**Data on Al2Ga2Sb3As (R3m): volume per atom versus strain along [0001] under uniaxial stress**

Calculations with PBEsol in the unnamed plane-wave code were used to determine at which strain along [0001] under uniaxial stress the volume per atom of Al2Ga2Sb3As (R3m) comes to 26.907 Å³, within 0.020 Å³. Runs are available at -2.25, -1.5, -0.75 and 0 % and at no other settings, which means the setting in question can only be one of these.

The search begins at 0 %, where the result is 27.248 Å³. It is known that stretching a crystal usually gives it more volume. With the current value too high, this pointed the search toward -0.75 %, and the run there gave 27.130 Å³.

Drawing a straight line through the two most recent points puts the target at roughly -2.17 %, and the run at -2.25 %, the nearest available setting, yields 26.903 Å³. Since the value is within the tolerance, the search ends at this run, having used three runs in total.